Search over strain along [010] under uniaxial stress for the transverse strain of CuAuSn8 (C222)

Goal: find the strain along [010] under uniaxial stress at which CuAuSn8 (C222) has a transverse strain of −0.337 %, within 0.030 %. We use SevenNet-0 calculations in SevenNet. The data set covers -1, -0.5, +0.5 and +1 % and no other settings.

The first run, at −1 %, gives 0.337 %. Because a crystal that is stretched in one direction usually shrinks across it, a value that is too high calls for a move to +0.5 %. The run with +0.5 % gives −0.174 %.

The last two runs give a linear estimate of about +0.98 %. The next run is at +1 %, the nearest available setting. It gives −0.335 %. This is close enough to −0.337 %. The search is complete.

Each run described above appears in the table below, in order.

| strain (%) | transverse strain (%) |
|---|---|
| −1 | 0.337 |
| 0.5 | −0.174 |
| 1 | −0.335 |